### Adjusting strain along [111] under uniaxial stress to reach a given volume per atom in Ni3Si (Cu3Au type)

The strain along [111] under uniaxial stress that brings the volume per atom of Ni3Si (Cu3Au type) to 10.69 Å³ ± 0.01 Å³ is sought, using PBE in VASP 6.6.1. Calculations can be set up at -1.6, -0.8, 0, +0.8 and +1.6 % and at no other settings.

Run 1 is at 0 %: 10.78 Å³. Stretching a crystal usually gives it more volume. As the value is too high, -1.6 % is the next setting to try. It gives 10.69 Å³. That meets the target within the tolerance. The search stops here after two runs.